# Which of the crystals that contain hafnium had the longitudinal speed of sound we wanted

The question was which of 14 crystals that contain hafnium had a longitudinal speed of sound of 5.3 km/s, within 0.1 km/s. We calculated the longitudinal speed of sound one candidate at a time, with SevenNet-l3i5 in SevenNet. For every candidate the mean atomic mass was on hand from the start, listed in the table below.

```
candidate             mean atomic mass (u)
Hf2Ta3NbN6 (P-6m2)                      90
ZrHfTi2Pb4O12 (I4mm)                    69
HfSiGeSnO8 (Pmmm)                       44
ZrHfTiN3 (P3m1)                         60
HfNiIrSi2 (Cccm)                        97
HfTiO2 (P-6)                            65
Mg2HfGeO6 (R3)                          40
HfNbAlC (P-6m2)                         78
HfTiN2O (Cc)                            54
Zr2HfNbO8 (Amm2)                        48
NaHf2BiO6 (Fm-3m)                       68
HfNb2V2N5 (I4mm)                        54
Zr2HfN3 (C2/m)                          67
Hf3VO8 (C2/m)                           60
```

Earlier results for crystals that contain hafnium showed that those with a higher mean atomic mass mostly had a lower longitudinal speed of sound. We used that to guide the choice. First up was HfTiN2O. Its longitudinal speed of sound was 6.4 km/s. That was too high, so the next crystal had a higher mean atomic mass. It was HfNbAlC, with 78 u, and it gave 5.3 km/s. That matched the target of 5.3 km/s, and the search ended after two runs.